Selection of a crystal by band gap from crystals of four elements

The aim is to find, among 14 crystals of four elements, one with a band gap of 1.1 eV, within 0.1 eV. Candidates are calculated one after the other with PBEsol in Quantum ESPRESSO.

Earlier calculations give the formation energy of each candidate:

```
candidate           formation energy (eV/atom)
Sr2ZrHfO6 (P4mm)                        -3.399
NaLiTa2S6 (R32)                         -0.962
Si2Ge2SnC (Imm2)                         0.359
Al3Ga2In3N8 (Pm)                        -0.666
Li2TlBiCl6 (Fm-3m)                      -1.015
Ga4In2Sb3N3 (Cm)                         0.035
Al5Ga5C6N2 (P3m1)                       -0.053
NaLiZn3Te4 (P-43m)                      -0.479
Cd2HgSeS2 (P3m1)                        -0.464
Cd3PbTe2Se2 (Cm)                        -0.377
Sr2SiCN4 (C2/m)                         -0.702
ZrHfTaN3 (P3m1)                         -1.687
HfTi2Pb3O9 (Pmm2)                       -2.472
NbVMoO8 (Cm)                            -2.312
```

The search is guided by earlier results for crystals of four elements, in which a higher formation energy mostly came with a smaller band gap.

First, Al5Ga5C6N2 is calculated. Result: 0.6 eV.

Since the value is below the target, the search moves to a lower formation energy. Al3Ga2In3N8, at -0.666 eV/atom, yields 1.1 eV.

The search ends with this crystal.